Which of 10 crystals with the Heusler structure had a lattice parameter a of 6.6294 Å, within 0.0500 Å? To find out, we calculated the lattice parameter a of one candidate at a time, using r2SCAN in VASP 6.6.1. We already had the mean atomic mass of all candidates, as shown in the table below.

```
candidate  mean atomic mass (u)
ZrAlCu2                    61.3
TiNbRu2                    85.7
TiCo2Ge                    59.6
LaZnHg2                   151.4
NbAlNi2                    59.3
LiAuPd2                   104.2
RbK2Bi                     93.2
MnCo2Pb                    95.0
FeCo2Pb                    95.2
Cu2AgGe                    76.9
```

We used a trend seen in earlier results for crystals with the Heusler structure: those with a higher mean atomic mass mostly had a larger lattice parameter a. This guided which candidate we picked.

We began with TiCo2Ge and obtained a lattice parameter a of 5.8057 Å.

This was too low, so next we chose a crystal with a higher mean atomic mass: TiNbRu2, whose mean atomic mass is 85.7 u. It gave 6.2319 Å.

The last two results defined a straight line, which met the target at a mean atomic mass of about 110.0 u. We chose LiAuPd2 (104.2 u) as the closest match and obtained 6.2507 Å.

The result was below the target. We therefore picked LaZnHg2, with a higher mean atomic mass of 151.4 u, and got 7.2754 Å.

The results and the rule behind the search told us that the wanted crystal should have a mean atomic mass between 104.2 u and 151.4 u. Since no candidate we had not yet tried lay in that range, we stopped there. Of the crystals we computed, LiAuPd2 came closest, with a value of 6.2507 Å.